Calculations with RPBE in GPAW 26.7.0 were made, one candidate at a time, to find which of 9 crystals of space group R3 had a band gap of 3.1 eV within 0.1 eV. These calculations used structures relaxed previously with PBE. For all candidates the mean atomic mass was known in advance:

| candidate | mean atomic mass (u) |
|---|---|
| Li2TaPO6 | 32 |
| MgZnSn2O6 | 42 |
| GaIn2BiO6 | 60 |
| Zr3Si3N8 | 34 |
| Li2TaNbS6 | 48 |
| Al3GaS6 | 34 |
| Zr3Ge3N8 | 43 |
| Sc3InO6 | 35 |
| MgSeO | 40 |

For crystals of space group R3, a higher mean atomic mass had mostly gone with a smaller band gap in earlier results, and this was used to decide which candidate to try. The first candidate was Sc3InO6, with a band gap of 4.0 eV. Being too high, the result pointed to a higher mean atomic mass. Zr3Ge3N8 (43 u) was calculated next and gave 1.2 eV. By a straight line through the last two points, the target lay at a mean atomic mass of about 38 u. Among the remaining candidates MgSeO was nearest (40 u) and gave 1.5 eV. Search stopped after three runs. The results and the guiding rule placed the mean atomic mass of the wanted crystal between 35 u and 40 u. No candidate left untried had a mean atomic mass in that interval. Closest result: Sc3InO6, with 4.0 eV.